## Biaxial strain in the (001) plane and the volume per atom of Ba2TiPbO6 (Amm2)

Calculations with MACE-MPA-0 in MACE show at which biaxial strain in the (001) plane the volume per atom of Ba2TiPbO6 (Amm2) comes to 15.569 Å³, within 0.020 Å³. The calculations can be done at -0.75, 0, +0.75 and +1.5 % only.

At 0 %, the first run yields 15.285 Å³. The value so far is too low. It is known that stretching a crystal usually gives it more volume. The next run therefore used +1.5 % and gave 15.568 Å³. This is within the tolerance, and the search ends.